My goal was a lattice parameter b of 20.726 Å for Cd5SeS4 (Imm2), within 0.090 Å, by adjusting the share of Cd replaced by Zn. I did the calculations in VASP at the r2SCAN level. Of all the settings, only 0, 20, 60, 80 and 100 % are open to me for runs.

The first calculation was at 100 %. It came out at 19.250 Å.

The value from my first run was too low, and that run had used the last setting available in that direction. That left one side only, so I tried 60 % and got 19.838 Å.

I was heading the right way but hadn't reached the target, so I tried 20 % next. The result was 20.695 Å.

That falls within the tolerance, so I did not need further runs. It took three runs in all.